This section searches 10 crystals of space group P3m1 for a minimum optical phonon frequency of 44.7 cm⁻¹, within 1.0 cm⁻¹. Calculations are done individually with CP2K, using LDA.

Values of mean nearest-neighbour distance for each candidate, from earlier calculations, are listed below.

| candidate | mean nearest-neighbour distance (Å) |
|---|---|
| AlGa2Sb2As | 2.53 |
| Cd2AsI | 2.65 |
| Cd4TeSe3 | 2.64 |
| InAgSe2 | 2.56 |
| CdPbI4 | 3.07 |
| Hg4TeSe3 | 2.65 |
| Al3Sb2As | 2.54 |
| TiSnTeS3 | 2.52 |
| Zn4TeSe3 | 2.44 |
| InBP2 | 2.11 |

For crystals of space group P3m1, earlier results indicate that a larger mean nearest-neighbour distance mostly goes with a lower minimum optical phonon frequency. The next candidate is chosen on this basis.

First run: Hg4TeSe3, with a minimum optical phonon frequency of 16.9 cm⁻¹. Since the value is below the target, Zn4TeSe3 is chosen next for its smaller mean nearest-neighbour distance of 2.44 Å. It yields 36.0 cm⁻¹. Too low. Moving to a smaller mean nearest-neighbour distance, the next run is InBP2 (mean nearest-neighbour distance 2.11 Å), with a result of 76.9 cm⁻¹. The search terminates here, after three runs, with no crystal found. The current results, read against the search rule, indicate a mean nearest-neighbour distance between 2.11 Å and 2.44 Å for the wanted crystal. No remaining candidate has a mean nearest-neighbour distance within these limits. The closest computed value was 36.0 cm⁻¹, for Zn4TeSe3.